### Search over pressure for a prescribed lattice parameter a of CsGaSeO (Pmm2)

Using SevenNet with SevenNet-l3i5, we determined which pressure brings the lattice parameter a of CsGaSeO (Pmm2) to 3.351 Å, allowing a deviation of 0.004 Å. Runs are available at 0, 1, 2 and 4 GPa and at no other settings.

We began at 2 GPa, which yields 3.329 Å.

The value obtained so far is too low. Since pressure usually shortens the lattice parameters, the next run was made at 0 GPa, which gives 3.378 Å.

The last two values, joined by a straight line, point to about 1.1 GPa. Since 1 GPa is the closest available setting, it was used next and gives 3.353 Å.

As this falls within the tolerance, the search stops, having taken three runs in total.